At what biaxial strain in the (100) plane does KNbCuN2 (P-4m2) have a volume per atom of 17.73 Å³, within 0.03 Å³? PBE runs in CP2K are used to find out. At -0.8, 0, +0.8 and +1.6 % a run is possible, and at no other setting.

At 0 %, the first result is 17.56 Å³. Current value: too low. It is known that stretching a crystal usually gives it more volume. Accordingly, +0.8 % comes next and gives 17.74 Å³. This lies within the tolerance. Done in two runs.